Using SevenNet-0 in SevenNet 0.13.0, I look for the share of In replaced by Al at which the lattice parameter b of In6SbAs4P (Cm) equals 12.33 Å, within 0.05 Å. Runs are available at 0, 33.3, 50, 83.3 and 100 % and at no other setting.

At 33.3 %, the first result is 12.85 Å. The value is above the target. With a single run I cannot tell the direction, so I try 0 % next and get 13.18 Å. Drawing a straight line through the last two results, I expect the target near 86 %. I run the closest available setting, 83.3 %, and get 12.34 Å. That is close enough to 12.33 Å, and the search ends.